**Which share of Se replaced by S gives CdPbTeSe (R3m) the band gap we want?**

I want the band gap of CdPbTeSe (R3m) to come to 0.270 eV, within 0.009 eV, and I search for the share of Se replaced by S that achieves this with PBE calculations in FLEUR MaX-R8.1. I can only run the calculations at 0, 33.3, 66.7 and 100 %, so the answer must be picked from these settings.

Starting at 100 %, I obtain 0.334 eV. My first run already used a setting at one end of the range, and its value came out too high. That leaves only settings on one side, so I try 33.3 % next. It gives 0.212 eV. By a straight line through the two most recent points, the target lies at about 65 %. At 66.7 %, the closest setting I can use, I get 0.271 eV. Close enough: the search finishes here, after three runs in total.